Out of 10 films with (10-10) faces, which one has an ionisation energy of 4.58 eV within 0.08 eV? Candidates are calculated one at a time with HSE06 in VASP to answer this. The crystal structures were relaxed beforehand with PBEsol.

Earlier calculations already give the band gap for every candidate, as listed here:

| candidate | crystal structure | film | band gap (eV) |
|---|---|---|---|
| ZnHgSe2(10-10) | P6_3mc | 7.2 Å | 1.5 |
| HgSe(10-10) | wurtzite | 15.1 Å | 0.8 |
| LiSbTe2(10-10) | P-3m1 | 7.4 Å | 1.5 |
| Al3GaIn2N6(10-10) | – | 9 Å, In at the surface | 2.2 |
| Sn3Se2S(10-10) | P-3m1 | 10.8 Å | 0.5 |
| ScAlN2(10-10) | R-3m | 4.4 Å | 1.1 |
| MgO(10-10) | wurtzite | 11.4 Å | 4.3 |
| MgSn2Br6(10-10) | P-31m | 12.3 Å | 2.9 |
| Cd4TeSe3(10-10) | – | 15 Å, Te at the surface | 1.4 |
| Ge(10-10) | P6_3/mmc | 13.9 Å, H-capped | 1.2 |

For films with (10-10) faces, earlier results show that the ionisation energy is mostly higher where the band gap is larger, so the search follows that trend.

Starting with MgSn2Br6(10-10), the calculation gives 6.53 eV. The result is too high, so a crystal whose band gap is smaller comes next. That is Sn3Se2S(10-10) (0.5 eV), which gives 4.64 eV. This crystal fits the requirement, so no further candidates need to be checked.